We now seek, among 15 films that contain selenium, a crystal with an electron affinity of 4.19 eV, allowing 0.04 eV. The electron affinity is obtained with PBEsol in GPAW for one candidate after another. We begin from the band gap of the candidates, available from earlier calculations and listed below.

| candidate | crystal structure | film | band gap (eV) |
|---|---|---|---|
| MnCdSeS(11-20) | R3m | 3.8 Å | 0.4 |
| NaBiSeS(11-20) | R3m | 6.1 Å | 0.7 |
| Hg3Te2Se(11-20) | P3m1 | 9.1 Å | 0.6 |
| ZnHgSe2(11-20) | P3m1 | 6.2 Å | 1.5 |
| Pb3Te2Se(001) | Immm | 13.4 Å | 0.3 |
| Zn3Se2S(110) | – | 12 Å, S at the surface | 1.7 |
| Sn2SeS3(110) | Imm2 | 5.2 Å | 1.0 |
| ZnBe3Cd2Te3Se3(10-10) | P31m | 6.1 Å | 2.0 |
| InCuSeS(010) | Cc | 11.9 Å | 0.5 |
| PdTeSe(11-20) | P3m1 | 3.9 Å | 0.1 |
| ZnSe(110) | – | 10 Å, Se at the surface | 1.8 |
| ZnCd3Se2S2(010) | Cm | 8.3 Å | 1.8 |
| Pb2TeSe(100) | C2/m | 14.5 Å | 0.5 |
| NaLiY2Se4(010) | C2/m | 4.1 Å | 2.7 |
| Zn5Se3S2(110) | – | 10 Å, S at the surface | 1.8 |

The choice is guided by what earlier results show for films that contain selenium: a larger band gap usually comes with a smaller electron affinity.

Starting with InCuSeS(010), we find an electron affinity of 4.52 eV. Too high. Following the rule of thumb, we choose Sn2SeS3(110), whose band gap of 1.0 eV is larger, and find 4.68 eV. Against expectation, Sn2SeS3(110) ends up further from the target. The band gap is a guide, not a law, and the search continues. To bring the value down, we move to a larger band gap and take ZnCd3Se2S2(010), at 1.8 eV. The calculation gives 4.16 eV. This crystal satisfies the search, which ends here after three runs.